The minimum direct gap of AlGa4As4P (Cm) depends on the biaxial strain in the (001) plane. Runs with PBEsol in VASP are used to find where it comes to 0.87 eV, within 0.02 eV. Runs can only be done at 0, +0.75, +1.5 and +2.25 %. Nothing in between is available.

The first run, at 0 %, gives 0.96 eV.

With the first run at an extreme setting giving too high a value, there was only one way to go, and +0.75 % was run next, giving 0.86 eV.

With 0.86 eV at +0.75 %, the target is reached.